At which pressure does the change in volume per atom of Ti2In3Au3 (Amm2) come to -2.3 %, to within 0.2 %? This question is addressed through PBEsol calculations carried out in VASP. Runs are possible at 1.5, 3, 4.5 and 6 GPa and at no other settings.

The initial run was made at 1.5 GPa and produced -1.2 %. The first run used the setting at one end of the range, and its value came out too high. That leaves only the settings on one side, so 3 GPa is tried next. It gives -2.4 %. The search is therefore complete, having required two runs in total.